Finding the pressure that sets the lattice parameter c of LiNbO2 (P3m1)

The target is a lattice parameter c of 21.373 Å for LiNbO2 (P3m1), with a tolerance of 0.020 Å. The pressure is varied, and each setting is calculated with PBE+D3(BJ) in VASP. Only the values 0, 2, 4 and 6 GPa can be sampled in the calculations.

The first run, at 6 GPa, gives 21.067 Å. The value so far is too low. We know that pressure usually shortens the lattice parameters. The next run therefore used 4 GPa. It gave 21.213 Å. The last two runs, joined by a straight line, point to about 1.8 GPa. At 2 GPa, the nearest available setting, the result is 21.378 Å. This is within the tolerance of the target. The search ends here.